## Biaxial strain in the (0001) plane needed for a chosen mean nearest-neighbour distance in TiTaSi2 (R-3m)

At which biaxial strain in the (0001) plane does the mean nearest-neighbour distance of TiTaSi2 (R-3m) reach 2.5622 Å, within 0.0006 Å? We answer this with PBE calculations in SIESTA. The search is limited to -1, 0, +1 and +2 %. Runs at other settings are not possible.

Starting at 0 % yields 2.5549 Å.

So far the result is too low. We know that stretching a crystal usually moves its atoms apart. This points to +2 %, which gives 2.5621 Å. The value is close enough. The search ends after two runs.